Using LAMMPS and Tersoff, the maximum zone-centre phonon frequency without LO shift is calculated for candidates from a set of 10 crystals of two elements, one at a time, until a value within 4 cm⁻¹ of 501 cm⁻¹ is found. Known values of mean atomic mass for all candidates:

```
candidate        mean atomic mass (u)
SiGe (Amm2)                        50
Si7Ge (Pmm2)                       34
SiGe (P2_1/m)                      50
GaAs (wurtzite)                    72
Si3Ge5 (P-43m)                     56
Si11Ge (Cm)                        32
SiGe (Ama2)                        50
SiGe9 (I-4m2)                      68
Si7Ge (P-43m)                      34
Si7Ge (P-4m2)                      34
```

Among crystals of two elements, a higher mean atomic mass has mostly gone with a lower maximum zone-centre phonon frequency without LO shift in earlier results. The next candidate is chosen on this basis.

Run 1, Si3Ge5: 439 cm⁻¹. Below target. Selecting a lower mean atomic mass: Si7Ge (Pmm2), mean atomic mass 34 u, result 531 cm⁻¹. Since the value exceeds the target, the search moves to a higher mean atomic mass. SiGe (Amm2), at 50 u, gives 501 cm⁻¹. The result agrees with the target of 501 cm⁻¹ within the tolerance. This crystal is therefore the one sought, found after three runs.